This search goes through 9 crystals with the wurtzite structure looking for a lattice parameter c of 4.3463 Å within 0.0800 Å. The lattice parameter c of each candidate comes from a separate PBEsol+D3(BJ) calculation in SIESTA.

For every candidate the mean atomic mass is known in advance, as shown here.

```json
[
  {"candidate": "GaP", "mean atomic mass (u)": 50},
  {"candidate": "ZnTe", "mean atomic mass (u)": 96},
  {"candidate": "InP", "mean atomic mass (u)": 73},
  {"candidate": "GaN", "mean atomic mass (u)": 42},
  {"candidate": "MgTe", "mean atomic mass (u)": 76},
  {"candidate": "ZnS", "mean atomic mass (u)": 49},
  {"candidate": "BeO", "mean atomic mass (u)": 13},
  {"candidate": "GaSb", "mean atomic mass (u)": 96},
  {"candidate": "GaAs", "mean atomic mass (u)": 72}
]
```

Previous results for crystals with the wurtzite structure show lattice parameter c mostly increasing with mean atomic mass, so the candidates are chosen with that in mind.

Our first calculation is for InP, with a result of 6.7939 Å.

We need to come down, so we try GaN, whose mean atomic mass of 42 u is lower. The calculation gives 5.1789 Å.

The result is above the target. Next is BeO, whose mean atomic mass is lower at 13 u, and it comes out at 4.3569 Å.

That matches 4.3463 Å within the tolerance, so this crystal is the one, found after three runs.